Selection of crystals of space group P2/c by formation energy

The task is to identify which of 11 crystals of space group P2/c has a formation energy of -2.3619 eV/atom, within 0.1000 eV/atom. The formation energy is calculated for one candidate at a time with PBE in GPAW 26.7.0. The following table summarises the volume per atom of the candidates, taken from earlier calculations.

```
candidate  volume per atom (Å³)
GeSnO4                   10.848
Na3BiO4                  13.613
YSbO4                    12.974
SiSn                     22.042
AgAuTe4                  29.289
NiWO4                    10.859
YTaO4                    12.557
ScTaO4                   11.925
TiVSi4                   13.523
SiGeO4                    8.742
Pb4SeS3                  27.718
```

Among crystals of space group P2/c, a larger volume per atom has in earlier results mostly gone with a higher formation energy. The choice of candidates is guided accordingly.

The initial candidate is ScTaO4, which gives -3.1774 eV/atom.

With the result too low, a candidate with a larger volume per atom is selected, namely Na3BiO4 at 13.613 Å³. It yields -1.3775 eV/atom.

The linear estimate based on the last two results corresponds to a volume per atom of approximately 12.690 Å³. The next candidate is therefore YTaO4, with 12.557 Å³, which gives -3.2561 eV/atom.

The result lies below the target, so TiVSi4 is taken next because of its larger volume per atom of 13.523 Å³. It gives -0.4967 eV/atom.

With the result too high, a candidate with a smaller volume per atom is selected, namely YSbO4 at 12.974 Å³. It yields -2.3726 eV/atom.

The crystal sought has thus been found after five runs.